A target band gap among crystals that contain sulfur

Which of 13 crystals that contain sulfur has a band gap of 0.54 eV, within 0.06 eV? The band gap is calculated with RPBE in SIESTA for one candidate at a time. Structural relaxation preceded these calculations and was done with LDA.

The table below lists the mean atomic mass, already known, for each candidate.

| candidate | structure | mean atomic mass (u) |
|---|---|---|
| Zn5Te2S3 | I4/mmm | 67.8 |
| Sn5Te2S3 | I4/mmm | 94.5 |
| NaAg2BiS4 | I-42m | 72.0 |
| NaAg2AsS4 | I-42m | 55.2 |
| Cd2SeS | P4/mmm | 84.0 |
| IrSbS | Pmn2_1 | 115.3 |
| Mg3ZnS4 | P4/mmm | 33.3 |
| Hg5Te2S3 | I4/mmm | 135.4 |
| SrCuSO | Pm | 49.8 |
| NaAg2PS4 | I-42m | 49.7 |
| NaNbAg2S4 | I-42m | 57.5 |
| Ge5Te2S3 | I4/mmm | 71.5 |
| NaAg2SbS4 | I-42m | 61.1 |

Since earlier results for crystals that contain sulfur show a higher mean atomic mass mostly going with a smaller band gap, the candidates are chosen accordingly.

First comes NaAg2PS4, with a band gap of 2.07 eV.

With the result above the target, IrSbS is chosen for its higher mean atomic mass of 115.3 u. It gives 0.61 eV.

Next, because the value is too high, comes Hg5Te2S3, whose mean atomic mass of 135.4 u is higher. Its result is 0.00 eV.

The search ends here without a suitable crystal. Its guiding rule, applied to the results obtained so far, points to a mean atomic mass between 115.3 u and 135.4 u, yet no remaining candidate lies in this interval. Closest was IrSbS, with 0.61 eV.